Runs with LDA in VASP 6.6.1 are used to find the pressure that brings the lattice parameter a of Lu2MgO4 (I4/mmm) to 3.655 Å, within 0.002 Å. Calculations are available only at 0, 1.5, 3, 4.5 and 6 GPa.

The first run, at 6 GPa, gives 3.625 Å. So far the result is too low, and pressure usually shortens the lattice parameters. The search therefore continues with 4.5 GPa, giving 3.635 Å. A straight line through the last two runs reaches the target at about 1.5 GPa. The nearest available setting, 1.5 GPa, gives 3.656 Å. This is within the tolerance, so the search ends after three runs.